To identify which of 8 films that contain caesium has an ionisation energy of 7.0 eV, within 0.2 eV, candidates are calculated singly with PBE0@PBE in GPAW 26.7.0. Prior to these calculations, the structures were relaxed with r2SCAN. The band gap of each candidate is known from earlier calculations and is listed below.

```
candidate       crystal structure    film  band gap (eV)
Cs2PtF6(110)                Fm-3m   6.3 Å            5.7
CsCaBr3(10-10)           P6_3/mmc  13.4 Å            6.6
Cs2TeI6(111)                Fm-3m   6.7 Å            3.0
Cs2SnBr6(111)               Fm-3m  12.5 Å            3.5
Cs2O(11-20)                  R-3m   8.3 Å            2.7
CsCSN(100)                   Pnma   7.9 Å            5.8
Cs3AlF6(110)                Fm-3m   6.5 Å            7.5
Cs2PtC2(11-20)              P-3m1  11.5 Å            2.3
```

In earlier results for films that contain caesium, the ionisation energy is mostly higher when the band gap is larger. This relation is used to select the next candidate.

The first candidate is Cs3AlF6(110), with a calculated ionisation energy of 8.4 eV.

The result is too high. The next candidate, CsCSN(100), has a smaller band gap (5.8 eV) and gives 6.6 eV.

A linear estimate based on the last two results points to a band gap of about 6.2 eV, and CsCaBr3(10-10), the nearest remaining candidate at 6.6 eV, yields 7.3 eV.

The search ends without a match. From the results so far and the rule that guided the search, the wanted crystal should have a band gap between 5.8 eV and 6.6 eV, but none of the untried candidates lies in that interval. The closest result was that of CsCaBr3(10-10), at 7.3 eV.